Finding the pressure at which TiTaO4 (Cmmm) reached a chosen lattice parameter a

The question was at which pressure TiTaO4 (Cmmm) would have a lattice parameter a of 6.606 Å, to within 0.005 Å. Calculations with SevenNet-l3i5 in SevenNet were used to answer it. Because runs were possible at 0, 2.5, 5, 7.5 and 10 GPa only, the search was restricted to this set of settings.

The search began at 0 GPa, with a result of 6.677 Å. At this point the value was too high. From physics, pressure usually shortens the lattice parameters. Following this, 2.5 GPa was run next and gave 6.652 Å. A straight line through the last two runs reached the target at about 7.1 GPa. The nearest available setting was 7.5 GPa, which gave 6.608 Å. Since this lay within the tolerance, no further runs were needed, and three runs had been made in total.